Which of the 16 crystals that contain selenium has a volume per atom of 26.66 Å³? A result within 0.70 Å³ is accepted, and the volume per atom is obtained for each candidate separately from PBE calculations in GPAW 26.7.0. The search is guided by the mean atomic mass, which is known for each candidate and given in the table below.

```
candidate,structure,mean atomic mass (u)
Na3PSe4,P-42_1c,51.98
Sn8Se5S3,C2/m,90.04
TaSbSe5,Pm,99.65
CdPbTeSe,Pmm2,131.55
Sn3Se2S,Immm,91.02
Pb4Te3Se,P4/mmm,161.32
CsBSe3,P2_1/c,76.13
Ni2TeSe,P-3m1,80.99
CrAgSe2,R-3m,79.45
AlGaIn2Se4S2,P1,70.63
SiPb2Se4,P2_1/c,108.34
SrTiSnPbSe6,F-43m,93.52
ZnHgTeSe,P3m1,118.14
NaMo3Se3,P6_3/m,78.25
Mg3ZnCd2Se3S3,Cm,58.02
ScZn2CuSe4,I-42m,69.39
```

Earlier results for crystals that contain selenium show that those with a higher mean atomic mass mostly have a larger volume per atom. This is used to guide the choice of the next candidate.

1. The first candidate chosen is CrAgSe2. Its volume per atom is calculated as 20.09 Å³.
2. Since the result falls short of the target, the next candidate should have a higher mean atomic mass. SiPb2Se4 is chosen (108.34 u), and 31.14 Å³ is obtained.
3. If the last two results are joined by a straight line, the target corresponds to a mean atomic mass of roughly 96.63 u. Among those not yet calculated, TaSbSe5 (99.65 u) is nearest, and the result is 38.69 Å³.
4. For TaSbSe5, the value departs from the target instead of approaching it, which shows that the mean atomic mass is not the only factor. The search goes on. A value above the target calls for a crystal with a lower mean atomic mass. The choice falls on Ni2TeSe (80.99 u), which yields 16.99 Å³.
5. A straight-line estimate gives a mean atomic mass of approximately 89.31 u for the target. Of the candidates left, Sn8Se5S3 lies nearest, at 90.04 u, and a value of 26.58 Å³ is found.

For Sn8Se5S3, a value of 26.58 Å³ is found, which meets the target. The search is therefore complete after five runs.